Calculations with MACE-MPA-0 in MACE 0.3.16 are used to find, among 9 crystals of space group Imm2, a crystal with a Young's modulus of 60.0 GPa, within 8.0 GPa. The candidates are treated one at a time. The mean nearest-neighbour distance of each candidate is known from earlier calculations and is listed in the following table.

| candidate | mean nearest-neighbour distance (Å) |
|---|---|
| Hf2SeS3 | 2.571 |
| GaIn4Sb5 | 2.792 |
| Zn2CoTe3 | 2.592 |
| CaAl2Ga2 | 2.702 |
| AlB4AsP4 | 2.019 |
| Hf2Ti2NbC5 | 2.222 |
| Ga7AsP6 | 2.389 |
| BaAl2Ga2 | 2.843 |
| HfTiCrN3 | 2.098 |

Earlier results for crystals of space group Imm2 show that those with a larger mean nearest-neighbour distance mostly have a lower Young's modulus. This tendency guides the choice of candidates here.

1. For Zn2CoTe3, the first crystal considered, the Young's modulus comes out as 51.2 GPa.
2. To raise the result, a candidate with a smaller mean nearest-neighbour distance is selected, namely Ga7AsP6 (2.389 Å). It yields 107.0 GPa.
3. A linear estimate from the last two results puts the target near a mean nearest-neighbour distance of 2.560 Å. The closest remaining candidate is Hf2SeS3 (2.571 Å), which yields 59.8 GPa.

The deviation from the target lies within the tolerance. This crystal is accordingly the one sought, found after three runs.